## Setting the density of AlBAs2 (P-4m2) by means of pressure

The task is to find the pressure at which the density of AlBAs2 (P-4m2) reaches 4.442 g/cm³, within 0.020 g/cm³. Calculations with PBEsol in VASP 6.6.1 answer this. Calculations are available only at 0, 2, 4 and 6 GPa.

A first calculation at 0 GPa yields 4.317 g/cm³. A result that is too low calls for a change of setting. The change is chosen because pressure raises the density. 4 GPa is taken next. It yields 4.488 g/cm³. By a straight line through the last two results, the target lies at about 2.9 GPa. Of the available settings, 2 GPa is nearest. It yields 4.405 g/cm³. The target is 4.442 g/cm³. It lies between the results of 2 GPa and 4 GPa, which are next to each other. Neither is close enough. The best available setting is 2 GPa, giving 4.405 g/cm³. Interpolating between the two gives about 2.9 GPa.